Here the task is to tune the biaxial strain in the (0001) plane until the minimum direct gap of W2Mo2SeS7 (P3m1) is 1.199 eV, within 0.030 eV. The runs are done with PBEsol in PySCF 2.15.1. All calculations start from structures relaxed beforehand with PBE+D3(BJ). The available runs cover -2, -1, 0, +1 and +2 %, and no other settings.

We start at 0 % and get 1.063 eV. The result is too low, but a single run cannot tell us which way to move. A second run at -2 % gives 1.353 eV.

A straight line through the last two runs reaches the target at about -0.9 %. The nearest available setting is -1 %, which gives 1.203 eV. We are within the tolerance now, so the search stops here after three runs.